Target strain normal to the plane for MgTaNbO6 (P-42_1m): search over biaxial strain in the (100) plane

At which biaxial strain in the (100) plane does the strain normal to the plane of MgTaNbO6 (P-42_1m) come to 3.6 %, within 0.4 %? Calculations with SevenNet-l3i5+D3(BJ) in SevenNet 0.13.0 are used to answer this. Runs can be performed at -3, -1.5, +1.5 and +3 %, and at no other setting.

Run 1 is made at -1.5 % and gives 1.8 %. It is known that a crystal that is stretched in a plane usually gets thinner across it. As the value was too low, the search moved to -3 %, and the result was 3.5 %. This is within the tolerance, and the search was stopped after two runs.